The strain along [110] under uniaxial stress at which BAs (zinc blende) attains a chosen band gap

The aim here is to find the strain along [110] under uniaxial stress at which BAs (zinc blende) has a band gap of 1.248 eV to within 0.010 eV. We address this with optB88-vdW in CP2K 2026.2. Runs are available at -2.25, -1.5, -0.75 and 0 % and at no other settings.

A first run at 0 % returns 1.383 eV. Because the first run was already at a limit of the range and came out too high, the remaining choices all fall on one side. -1.5 % was next in line and produced 1.245 eV. That result lies within the tolerance, and no further runs were needed. The search took two runs in total. If we interpolate between the calculated points, a value of exactly 1.248 eV corresponds to about -1.467 %.